**Biaxial strain in the (001) plane and the mean nearest-neighbour distance of Si3GeC2 (Cm)**

We look for the biaxial strain in the (001) plane that brings the mean nearest-neighbour distance of Si3GeC2 (Cm) to 1.9707 Å (tolerance 0.0006 Å), calculating with PBEsol in VASP. The calculations can be run at -2.4, -1.6, -0.8 and 0 % and at no other settings.

We start at 0 % and obtain 1.9765 Å.

So far the result is too high. It is known that stretching a crystal usually moves its atoms apart, so -1.6 % is the next setting to try. It gives 1.9667 Å.

From a linear estimate the target lies at about -0.95 %. Running at the nearest setting, -0.8 %, yields 1.9710 Å.

That is close enough to the target of 1.9707 Å, and no further runs are needed.

The runs discussed on this page are summarised in the table below, in the order they were made.

| strain (%) | mean nearest-neighbour distance (Å) |
|---|---|
| 0 | 1.9765 |
| -1.6 | 1.9667 |
| -0.8 | 1.9710 |